Finding the share of Bi replaced by Sb that gives BiS2 (C2/m) a chosen mean nearest-neighbour distance

For BiS2 (C2/m), the question is which share of Bi replaced by Sb brings the mean nearest-neighbour distance to 2.4293 Å within 0.0050 Å. Calculations with r2SCAN+D3(BJ) in VASP 6.6.1 were used to find out. Only a fixed set of settings was available for the calculations, namely 0, 25, 50, 75 and 100 %, so the answer has to be one of these.

The first run, at 100 %, gives 2.3320 Å. The first run used the setting at one end of the available range, and the value it gave was too low. This meant that only the settings on one side of it were left to try, so the next run used 50 %, which gave 2.3800 Å. This is closer but still short of the target, so I moved further in the same direction to 25 %, which gives 2.4053 Å. A linear estimate based on the last two runs gives about 1 %. The nearest available setting is 0 %, and there the result is 2.4316 Å. This is within the tolerance: 0 % gives 2.4316 Å, so four runs were enough to reach 2.4293 Å.